In this example we had 15 crystals that contain strontium and wanted to find one with a Young's modulus of 99.3 GPa, within 5.0 GPa. We calculated the Young's modulus with PBEsol in VASP, one candidate at a time. Before starting, we collected the mean nearest-neighbour distance of every candidate from earlier calculations, as shown in the following table.

```
candidate  structure  mean nearest-neighbour distance (Å)
BaSr3O4        Pm-3m                               2.6187
Sr2PtSO6        C2/m                               1.8881
SrAs2O6        P-31m                               1.9271
Sr3LiAsO6       R-3c                               2.0716
BaSrLi2P2       Imm2                               2.7629
NaSr2SiI        P4mm                               3.0180
BaSr2Cl6         P-6                               3.0144
Sr4SeS3        Pm-3m                               3.0184
Sr2AgAuO4       C2/m                               2.1582
SrNi2O6        P-31m                               1.9011
SrLiAs         P-6m2                               2.7813
Sr3MgO4        Pm-3m                               2.4935
Sr3SbN         Pm-3m                               2.7843
SrRu2As2      I4/mmm                               2.5942
BaSrBiCl      P4/mmm                               3.3047
```

We used a trend seen in earlier results for crystals that contain strontium: those with a larger mean nearest-neighbour distance mostly had a lower Young's modulus. This guided which candidate we picked. The first candidate was BaSrBiCl, and its Young's modulus came out as 40.4 GPa. This was too low, so next we chose a crystal with a smaller mean nearest-neighbour distance: BaSr3O4, whose mean nearest-neighbour distance is 2.6187 Å. It gave 130.4 GPa. A straight line through the last two results put the target at a mean nearest-neighbour distance of about 2.8558 Å. Of the candidates left, Sr3SbN came nearest (2.7843 Å), and it gave 97.3 GPa. That was close enough, and we had found the crystal we were after.